Finding a crystal with a given band gap among crystals that contain oxygen

Here we search 17 crystals that contain oxygen for one whose band gap comes to 6.56 eV within 0.20 eV. Calculations with HSE06+D3(BJ) in VASP 6.6.1 are run for one candidate at a time. Keep in mind that a different method, PBEsol, was used to relax the crystal structures before these calculations were done. The mean atomic mass is already known for every candidate and is listed in the table below.

```json
[
  {"candidate": "LaAgSO", "structure": "P3m1", "mean atomic mass (u)": 74},
  {"candidate": "LaAgSeO", "structure": "P3m1", "mean atomic mass (u)": 85},
  {"candidate": "SiGeO4", "structure": "Pmn2_1", "mean atomic mass (u)": 27},
  {"candidate": "GeO2", "structure": "P6_222", "mean atomic mass (u)": 35},
  {"candidate": "Li8Se3O", "structure": "Pm-3m", "mean atomic mass (u)": 26},
  {"candidate": "In2O3", "structure": "R-3c", "mean atomic mass (u)": 56},
  {"candidate": "Cu5Ag3O4", "structure": "Cm", "mean atomic mass (u)": 59},
  {"candidate": "Li2O", "structure": "antifluorite", "mean atomic mass (u)": 10},
  {"candidate": "MgZnCd2O4", "structure": "Amm2", "mean atomic mass (u)": 47},
  {"candidate": "Al2O3", "structure": "R-3c", "mean atomic mass (u)": 20},
  {"candidate": "LaCuSO", "structure": "P4/nmm", "mean atomic mass (u)": 63},
  {"candidate": "Na7AgO4", "structure": "R-3m", "mean atomic mass (u)": 28},
  {"candidate": "LaCeO3", "structure": "P3m1", "mean atomic mass (u)": 65},
  {"candidate": "MgZnAl4O8", "structure": "F-43m", "mean atomic mass (u)": 23},
  {"candidate": "SrCaO2", "structure": "P-6m2", "mean atomic mass (u)": 40},
  {"candidate": "RbCuO", "structure": "I4/mmm", "mean atomic mass (u)": 55},
  {"candidate": "GaInCu2O4", "structure": "P-3m1", "mean atomic mass (u)": 47}
]
```

A useful guide here comes from earlier results for crystals that contain oxygen. In these, a higher mean atomic mass is mostly found together with a smaller band gap, and we chose candidates accordingly.

The calculation for LaCeO3, the first candidate, gives 2.53 eV. This is too low, so we next take a crystal with a lower mean atomic mass: Li8Se3O, whose mean atomic mass is 26 u. It gives 3.42 eV. The result is below the target. Following the rule of thumb, we turn to a lower mean atomic mass and try Li2O (10 u), which gives 6.64 eV. This crystal fulfils the target of 6.56 eV. It is the one we were looking for, found after three runs.